The aim is to identify, among 10 single layers, a crystal with an electron affinity of 4.3 eV within 0.1 eV, calculating the electron affinity of one candidate after another with r2SCAN in GPAW 26.7.0. The table below lists the band gap for each candidate, taken from earlier calculations.

\begin{tabular}{lr}
\hline
candidate & band gap (eV) \\
\hline
ZrMo2O8 & 3.664 \\
Hf3SnSe2S6 & 0.474 \\
Mo2TeSe3 & 1.396 \\
Pb2SeS & 1.825 \\
Sb2Se3 & 1.016 \\
VS2 & 0.487 \\
InF & 2.107 \\
TiSnS4 & 0.412 \\
Pt3Se2S4 & 1.870 \\
Pd2Pt2TeSe4S3 & 1.528 \\
\hline
\end{tabular}

Earlier results for single layers point to a tendency for the electron affinity to be smaller when the band gap is larger, and the search makes use of this.

First to be calculated is InF, which comes out at 3.0 eV.

As the result is too low, the search moves to a smaller band gap and takes Mo2TeSe3 (1.396 eV), which comes out at 4.0 eV.

Following a straight line through the last two results, the target should lie at a band gap of about 1.183 eV. The nearest candidate still available is Sb2Se3, with 1.016 eV, and it gives 4.3 eV.

The value is close enough to the target of 4.3 eV, so the search ends with this crystal.